## Determination of the strain along [11-20] under uniaxial stress at which W3MoSe8 (P-6m2) reaches a specified density

At which strain along [11-20] under uniaxial stress does the density of W3MoSe8 (P-6m2) come to 8.60 g/cm³, to within 0.01 g/cm³? Calculations with rev-vdW-DF2 in VASP are used to answer this. Calculations are available only at the following settings: 0, +1, +2 and +3 %.

The first run, at +3 %, gives 8.45 g/cm³. So far the result is too low. It is known that stretching a crystal usually lowers its density. The search therefore moves to +1 %, which yields 8.55 g/cm³. A linear estimate based on the last two results places the target near 0.0 %. The closest setting that can be used is 0 %, and it yields 8.60 g/cm³. This is close enough to the target of 8.60 g/cm³ to satisfy the tolerance. The search therefore ends, having required three runs.

A complete list of the runs, arranged in the order in which they were made, is given in the table below.

```
strain (%)  density (g/cm³)
3                      8.45
1                      8.55
0                      8.60
```